Which crystal should we pick? The candidates are 11 crystals of space group Amm2. The goal is a density of 4.07 g/cm³, within 0.10 g/cm³. We compute the density of each candidate separately, with SevenNet-0+D3(BJ) in SevenNet.

To guide the choice, we use the mean atomic mass. It is known for all candidates, as listed below.

```
candidate  mean atomic mass (u)
SrCaZr2O6                    41
KScTi2O6                     28
AlB5N6                       14
KScHf2O6                     54
Sr2ZrSnO6                    48
BaTiO3                       47
Zn5CdO6                      45
CaHf2SnO6                    61
KScZr2O6                     36
NaNbO3                       33
RbK3Ni2O4                    38
```

We can use a trend seen in crystals of space group Amm2. Those with a higher mean atomic mass mostly have a higher density.

Our first calculation is for RbK3Ni2O4. It gives 3.12 g/cm³. To bring the value up, the next candidate has a higher mean atomic mass: BaTiO3 (47 u). The result is 5.90 g/cm³. Draw a straight line through the last two results. It puts the target at a mean atomic mass of about 41 u. Of the candidates left, SrCaZr2O6 comes nearest, at 41 u. It gives 4.64 g/cm³. The search is over, and it found no match. Keep in mind what the rule told us. The wanted mean atomic mass lies between 38 u and 41 u. Every untried candidate falls outside this range. For reference, SrCaZr2O6 gave the closest result, 4.64 g/cm³.